MgS (rock salt): steering its lattice parameter a with the pressure

Which pressure brings the lattice parameter a of MgS (rock salt) to 5.12 Å, give or take 0.01 Å? Runs with PBE in VASP 6.6.1 settle it. The available runs cover 0, 2.5, 5 and 10 GPa and nothing in between.

A first run at 2.5 GPa returns 5.17 Å. The value so far is too high. Since pressure usually shortens the lattice parameters, the next setting to try is 10 GPa, which gives 5.04 Å.

A linear estimate based on the last two runs lands at about 5.4 GPa, so the next run uses 5 GPa, the nearest available setting. It gives 5.12 Å. This lies close enough to the target to end the search.

Here are all the runs from this search, in the order they were carried out.

```
pressure (GPa)  a (Å)
2.5              5.17
10               5.04
5                5.12
```